**Worked example: tuning the volume per atom of Mn2Ag3Pd3 (I4mm) through the strain along [001] under uniaxial stress**

Problem: at which strain along [001] under uniaxial stress does the volume per atom of Mn2Ag3Pd3 (I4mm) reach 16.029 Å³, within 0.006 Å³? We answer this with PBE calculations in Quantum ESPRESSO. Calculations are available only at the following settings: -1.5, -0.75, 0, +0.75 and +1.5 %.

Starting at −0.75 %, the calculation yields 16.053 Å³.

Physics tells us that stretching a crystal usually gives it more volume. With the current value too high, the search moves to −1.5 %, which gives 16.029 Å³. That value lies close enough to the target of 16.029 Å³, and the search stops after two runs.